Net spin moment per atom as a criterion for choosing among crystals of space group R-3m

The aim is to identify, among 11 crystals of space group R-3m, a crystal with a net spin moment per atom within 0.1 μB of 0.6 μB. The net spin moment per atom is obtained with SCAN in VASP for a single candidate at a time. These calculations start from structures that had been relaxed with PBE.

For each of the candidates, the density of states near the Fermi level is already known from previous calculations and is shown below.

| candidate | DOS within 0.2 eV of the Fermi level (states/eV per atom) |
|---|---|
| Co2PtRh | 1.068 |
| LiNiO2 | 0.510 |
| Fe4CoNi2 | 0.816 |
| MgFeO2 | 0.433 |
| FePd | 0.872 |
| In2Fe3 | 0.820 |
| TiNbO4 | 0.643 |
| AlInCo4Ru2 | 0.358 |
| NiPt | 0.381 |
| TiAl2Co | 0.671 |
| Co2SO | 0.330 |

Within crystals of space group R-3m, earlier calculations show that a larger net spin moment per atom mostly accompanies a higher density of states near the Fermi level. Candidates are chosen with this in mind.

Co2SO is calculated first and gives 0.0 μB.

The value lies below the target. The search therefore turns to LiNiO2, whose density of states near the Fermi level of 0.510 states/eV per atom is higher, and obtains 0.2 μB.

The last two results, joined by a straight line, suggest a density of states near the Fermi level of about 0.870 states/eV per atom. Among the candidates not yet calculated, FePd (0.872 states/eV per atom) is closest. It gives 1.7 μB.

Drawing a straight line through the last two points, one expects the target at a density of states near the Fermi level of roughly 0.607 states/eV per atom. TiNbO4, with 0.643 states/eV per atom, lies nearest to this and yields 0.2 μB.

A straight line through the preceding two results points to a density of states near the Fermi level of about 0.704 states/eV per atom. The candidate nearest this value is TiAl2Co (0.671 states/eV per atom), for which 0.5 μB is obtained.

This crystal is the one sought, and the search concludes after five runs.